The question here is which of 10 crystals of four elements has an effective hole mass of 1.4 mₑ, within 0.1 mₑ. The effective hole mass is calculated with r2SCAN in VASP, one candidate at a time. For each candidate the band gap is already known from earlier calculations. These values are collected below.

```
candidate   structure  band gap (eV)
Cd3HgSe2S2       Pmm2          0.716
LaY5Nb2O14       C2/m          3.391
ScTlAg2S4         I-4          1.162
K2AgBiCl6       Fm-3m          2.129
Al2BAsP2         P3m1          0.881
AlAuPt2F12        P-1          1.126
K2NbAgS4         Fddd          2.439
Cs2TiI3Br3        R3m          1.194
Ga2BSbAs2        P3m1          0.990
Cd4Te2SeS          Cm          0.901
```

Earlier results for crystals of four elements show that those with a larger band gap mostly have a larger effective hole mass. This guides the choice of the next candidate.

We begin with Ga2BSbAs2, which gives 0.1 mₑ. Being below the target, this points to a larger band gap, so we try K2AgBiCl6 at 2.129 eV. It yields 0.4 mₑ. The value lies below the target, so the next candidate should have a larger band gap. We choose K2NbAgS4 (2.439 eV) and obtain 1.4 mₑ. This is the crystal we wanted, and the search ended after three runs.